There are 10 sheets that contain yttrium to choose from, and the goal is a minimum direct gap of 1.38 eV within 0.10 eV. Candidates are calculated in turn with PBE+D3(BJ) in GPAW.

The table lists the mean nearest-neighbour distance for each candidate, as obtained in earlier calculations.

```
candidate                     form  mean nearest-neighbour distance (Å)
YBr3                      3 layers                               2.7938
Y2Te2Se    turned 180°, Te over Te                               2.9593
Y2Se3                     3 layers                               2.7887
YSbI6                 single layer                               3.0236
YBiTe3                    2 layers                               3.0351
YCl3                      2 layers                               2.6378
YScCl6                single layer                               2.5139
YIO                   single layer                               2.6114
YBiSe2S               single layer                               2.7864
YBi2SbS6              single layer                               2.6709
```

Earlier results for sheets that contain yttrium show that those with a larger mean nearest-neighbour distance mostly have a smaller minimum direct gap. That guides the choice of the next candidate.

The search begins with YIO, which gives 3.96 eV.

Too high. The next candidate is Y2Te2Se, whose mean nearest-neighbour distance is larger at 2.9593 Å, and it gives 1.32 eV.

With this result inside the tolerance, the search is complete after two runs.